### Searching crystals that contain antimony for a given volume per atom

A crystal is sought among 9 crystals that contain antimony whose volume per atom lies within 0.40 Å³ of 32.01 Å³. The candidates are calculated in turn with r2SCAN+rVV10, run in VASP 6.6.1. The mean atomic mass of each candidate is already known and listed below.

\begin{tabular}{lrr}
\hline
candidate & structure & mean atomic mass (u) \\
\hline
SnSb2TeSe3 & P1 & 103.82 \\
GeSnSb2Te5 & R3m & 119.21 \\
Na3SbO4 & P-43n & 31.84 \\
GaSbTeSe2 & R3m & 95.41 \\
Ga2InSbAs2 & Imm2 & 87.64 \\
LiYbRhSb & F-43m & 101.17 \\
ScGe2SbS5 & P3m1 & 52.48 \\
Ga2In2SbAs3 & P3m1 & 89.45 \\
BiSbS3 & R3m & 85.38 \\
\hline
\end{tabular}

For crystals that contain antimony, earlier results indicate that a higher mean atomic mass mostly goes with a larger volume per atom. The search uses this relation.

The calculation for Na3SbO4, the first candidate, gives a volume per atom of 14.60 Å³.

Since the value falls short of the target, we turn to a crystal with a higher mean atomic mass, GeSnSb2Te5 (119.21 u). Its result is 31.81 Å³.

This crystal is the one sought, and the search ends.